This part searches for a value of the share of V replaced by Sb that brings the density of VRh3 (Cu3Au type) to 11.593 g/cm³. Results within 0.040 g/cm³ count as a match. The method is PBEsol, and the program is GPAW. Results can be computed for 0, 25, 50, 75 and 100 %, but not for any other setting.

A first run is made at 75 %. It gives 11.744 g/cm³.
The first result is too high. It is not yet clear which way to go. To find out, a run at 100 % follows. It gives 11.909 g/cm³.
I drew a straight line through the last two results. It meets the target at about 52 %. The nearest setting is 50 %, which gives 11.569 g/cm³.
This value is close enough to 11.593 g/cm³. No further runs are needed.